Among 14 crystals that contain gallium, we seek a crystal whose volume per atom equals 26.6 Å³ to within 0.6 Å³. Candidates are calculated one after the other with r2SCAN, using VASP.

For all candidates the mean atomic mass is available in advance. It is listed below.

\begin{tabular}{lrr}
\hline
candidate & structure & mean atomic mass (u) \\
\hline
AlGa4SbAs4 & Cm & 73 \\
Ga4BiAs3 & P-43m & 89 \\
Ga2Au2TeS3 & C2 & 95 \\
AlGa3In2Sb2As4 & C2 & 84 \\
AlGa6InSb8 & F-43m & 96 \\
Al5Ga3N8 & Pm & 29 \\
AlGaIn2N4 & P-4m2 & 48 \\
Sc3Al3Ga2In3BN12 & P3 & 37 \\
AlGa2Ag3S6 & P31c & 57 \\
Ga7InAs7P & Cm & 72 \\
GaAg2BiO4 & P-3m1 & 70 \\
GaAsO3 & R3m & 39 \\
AlGaO3 & Cm & 29 \\
AlGa2AsP2 & P3m1 & 51 \\
\hline
\end{tabular}

For crystals that contain gallium, previous calculations indicate that the volume per atom is mostly larger where the mean atomic mass is higher. The candidates are selected on this basis. AlGa6InSb8 is calculated first and gives 29.7 Å³. The value lies above the target. Choosing a lower mean atomic mass, the next candidate is AlGa3In2Sb2As4 at 84 u, giving 26.7 Å³. This is the crystal that was looked for, and the search stops here.